At which pressure does the lattice parameter c of TiCu4S4 (I-42m) come to 9.99 Å, within a tolerance of 0.04 Å? Calculations with PBEsol, carried out in Quantum ESPRESSO 7.5, are used to answer this. Runs were possible at 0, 5, 10 and 20 GPa only, and the discussion below is confined to these settings.

Beginning at 0 GPa, the first run returns 10.46 Å. At 5 GPa, the calculation gives 10.27 Å. This setting was selected because the preceding value was too high and because pressure usually shortens the lattice parameters. A straight line through the last two results reaches the target at about 12.4 GPa. The nearest available setting is 10 GPa, which gives 10.13 Å. Proceeding in the same direction, as the last step was insufficient, the next run at 20 GPa yields 9.91 Å. It follows that none of the available settings satisfies the criterion. The target of 9.99 Å lies between the values obtained at 10 GPa and 20 GPa, two neighbouring settings, but each deviates by more than the tolerance. The smaller deviation belongs to 20 GPa, at 9.91 Å. By linear interpolation, the target would be reached at approximately 16.4 GPa.